This search looks among 9 crystals of space group P31m for one with a mean nearest-neighbour distance of 1.8778 Å, within 0.0300 Å. Candidates are calculated one by one with PBE+D3(BJ) in CP2K.

The table below gives the mean atomic mass of each candidate, which is already known.

| candidate | mean atomic mass (u) |
|---|---|
| Cd6Te3SeS2 | 100.0 |
| Cd3Te2S | 104.1 |
| Al3Ga3Sb3AsP2 | 66.0 |
| Al3Ga3Sb3As2P | 69.7 |
| Si5PbC6 | 35.0 |
| AlGa2In3As3P3 | 69.0 |
| Hg6Te3SeS2 | 144.1 |
| Al2GaB3P3N3 | 24.3 |
| Cd3Te2Se | 111.9 |

Among crystals of space group P31m, a higher mean atomic mass mostly goes with a larger mean nearest-neighbour distance. This follows from earlier results and guides the search. Cd3Te2Se is the first candidate. It gives 2.7298 Å. The value exceeds the target. Al2GaB3P3N3, whose mean atomic mass is lower at 24.3 u, is calculated next. It gives 1.7709 Å. A straight line through the last two results puts the target at a mean atomic mass of about 34.1 u. Of the candidates left, Si5PbC6 comes nearest, with 35.0 u. It gives 1.9098 Å. The search ends without a match. From the results so far and the search rule, the wanted crystal should have a mean atomic mass between 24.3 u and 35.0 u. No untried candidate lies in that range. The closest result was that of Si5PbC6, at 1.9098 Å.